## Mg (hcp): locating the pressure that yields a chosen lattice parameter c

Using PBE in SIESTA, runs on Mg (hcp) are made at several values of pressure until the lattice parameter c comes to 5.1725 Å, within 0.0100 Å. The accessible settings are limited to 0, 1.5, 3 and 6 GPa, and the answer is therefore confined to these values.

A first calculation was made at 3 GPa. It gave 5.0541 Å. Given that pressure usually shortens the lattice parameters, a value that is too low indicates on which side the next setting should lie. Accordingly, 1.5 GPa was chosen and gave 5.0998 Å. A linear estimate from the last two results places the target near -0.9 GPa. The run at 0 GPa, the closest setting available, gave 5.1691 Å. The result agrees with the target of 5.1725 Å within the tolerance, so no further runs are needed. The search took three runs.